For Ta3W3N4 (P4mm), the strain along [110] under uniaxial stress was sought at which the calculated transverse strain equals 0.153 % within 0.020 %. All runs used PBEsol in VASP. Runs are restricted to -1, -0.5, +0.5 and +1 %.

The first run, at +1 %, gives −0.214 %.

Because a crystal that is stretched in one direction usually shrinks across it, a result that is too low points to −0.5 % as the next setting. That run gives 0.111 %.

Moving in the same direction but further, to −1 %, yields 0.226 %.

The settings −1 % and −0.5 % are neighbours among those available, and the target of 0.153 % lies between their results. Neither result is within the tolerance, however. The closer of the two is −0.5 %, with 0.111 %, and a straight line between the two results reaches 0.153 % at about −0.68 %.